### Tuning the minimum direct gap of ZrMnO3 (R3c) by biaxial strain in the (0001) plane

To establish the biaxial strain in the (0001) plane at which the minimum direct gap of ZrMnO3 (R3c) equaled 1.878 eV to within 0.010 eV, a series of PBE calculations was run in VASP 6.6.1. Only the settings -3, -2, -1 and 0 % were available for the calculations.

A first calculation was performed at 0 % and yielded 2.039 eV. With the first result too high at an end of the available range, all remaining candidates lay on a single side. -1 % was tried next and gave 1.962 eV. A linear estimate from the last two runs placed the target near -2.1 %. The run at -2 %, the closest available setting, yielded 1.878 eV. The target of 1.878 eV was thus met within the tolerance, and no further runs were made.